The target is a surface energy of 2.607 J/m² for SiC (NiAs type), with a tolerance of 0.003 J/m². The setting varied is the thickness of a film with (10-10) faces. Each run uses PET-OMat-S in UPET. Calculations are available only at 4.9, 7.4, 9.9 and 12.4 Å.

The first run is at 7.4 Å. It gives 2.571 J/m². The value so far is below the target. The direction of change is not yet known. A second run at 4.9 Å gives 2.374 J/m². The value moved away from the target. So the search turns to 12.4 Å, on the other side. The value there is 2.617 J/m². Between 7.4 Å and 12.4 Å the value passes the target. The next run is placed at 9.9 Å. It gives 2.609 J/m². This is within the tolerance. The search ends here.